We want the pressure that brings the mean nearest-neighbour distance of ZrTiS4 (P-3m1) to 2.485 Å. A deviation of up to 0.001 Å is accepted. The runs use r2SCAN+D3(BJ), in VASP 6.6.1. Bear in mind that the runs are limited to 0, 0.5, 1, 1.5 and 2 GPa.

The first run is at 0.5 GPa. It gives 2.491 Å.

So far the value is too high. Since pressure usually brings the atoms closer together, the search moves to 1 GPa. The result is 2.488 Å.

From the last two runs, a linear estimate gives roughly 1.50 GPa. The closest setting we can use is 1.5 GPa. There the value is 2.485 Å.

This is within the tolerance, so the search ends.